**Finding the biaxial strain in the (001) plane that gives ZnS (zinc blende) the wanted minimum direct gap**

Using GLLB-SC in GPAW, we look for the biaxial strain in the (001) plane at which the minimum direct gap of ZnS (zinc blende) equals 3.59 eV to within 0.02 eV. Keep in mind that the geometries come from a PBEsol relaxation carried out beforehand. Keep in mind that calculations are available only at -1.5, 0, +1.5 and +3 %, so the answer has to be one of these settings.

The calculation at +3 % comes out at 3.43 eV. A value that is too low at an extreme setting leaves only one direction open. Accordingly, 0 % was examined next, and it gave 3.75 eV.

The linear estimate through the last two runs is about +1.5 %. At +1.5 %, the nearest setting available, the result is 3.58 eV. That is close enough to the target of 3.59 eV, and the search ends after three runs.